Target: a volume per atom of 23.806 Å³ for WMoTe3Se (P3m1), within 0.040 Å³. Setting varied: biaxial strain in the (0001) plane. Method: rev-vdW-DF2 in VASP. Values are available at -2.25, -1.5, -0.75 and 0 %. Other settings have no entries.

Run 1 is at 0 %. The result is 24.101 Å³.

So far the result is too high. We know that stretching a crystal usually gives it more volume. This points to -0.75 %, which gives 23.826 Å³.

The result is within the tolerance, so no further run is needed.